Picking a crystal with a given formation energy from crystals of space group I-42m

The question here is which of 9 crystals of space group I-42m has a formation energy of -0.5072 eV/atom, within 0.0200 eV/atom. We calculate the formation energy for one candidate at a time with PBEsol in ABINIT. Earlier calculations give the volume per atom for each candidate:

```
candidate   volume per atom (Å³)
LiAg2PS4                   20.60
TlAg2PS4                   21.78
Al4SbAs3                   24.34
Zr2HfTiO8                  10.83
Cu2AgSbSe4                 23.58
Ga4Bi2SbP                  27.60
Cu2AgPSe4                  21.28
Cu2AgAsSe4                 22.30
Ga4SbAs2P                  23.33
```

Among crystals of space group I-42m, a larger volume per atom has mostly gone together with a higher formation energy in earlier results, which helps guide the choice here.

1. The first candidate, Cu2AgSbSe4, gives -0.1199 eV/atom.
2. That is too high, so we pick a crystal with a smaller volume per atom next: TlAg2PS4, whose volume per atom is 21.78 Å³. It gives -0.2708 eV/atom.
3. From the last two results, a straight line suggests a volume per atom of about 18.96 Å³. Among the remaining crystals, LiAg2PS4 with 20.60 Å³ is closest. It gives -0.4457 eV/atom.
4. Too high, so the next candidate should have a smaller volume per atom. We take Zr2HfTiO8 (10.83 Å³) and get -3.4323 eV/atom.

We stopped here without a match. Going by the results so far and the rule we searched with, the crystal we want should have a volume per atom between 10.83 Å³ and 20.60 Å³, but none of the untried candidates falls in that range. The closest we got was LiAg2PS4, at -0.4457 eV/atom.